### The strain along [001] under uniaxial stress at which Ga2SbAs (P-4m2) reaches a target density

We look for the strain along [001] under uniaxial stress at which the density of Ga2SbAs (P-4m2) reaches 5.288 g/cm³ within 0.005 g/cm³, and answer this with PBE+D3(BJ) calculations in CP2K. Calculations are possible at 0, +1.5, +3 and +4.5 % and at no intermediate or further settings.

The first run, at 0 %, gives 5.351 g/cm³. The current result is too high. It is known that stretching a crystal usually lowers its density. The search accordingly steps to +1.5 %, where the value becomes 5.321 g/cm³. A straight line through the last two runs reaches the target at about +3.1 %. The nearest available setting is +3 %, and it gives 5.287 g/cm³. With this value inside the tolerance, no further run is needed.